Target: a lattice parameter c of 5.870 Å for Al2CoCu (P4/mmm), within 0.006 Å. Variable: pressure. Method: PBE in Quantum ESPRESSO 7.5. For this search, runs are limited to 0, 2, 4 and 8 GPa.

The first run, at 0 GPa, gives 5.979 Å. So far the result is too high. It is known that pressure usually shortens the lattice parameters. The next setting is therefore 4 GPa, and it yields 5.916 Å. The last two runs define a straight line that meets the target at about 6.9 GPa. At 8 GPa, the nearest setting available, the result is 5.868 Å. With this result inside the tolerance of the target, the search is complete.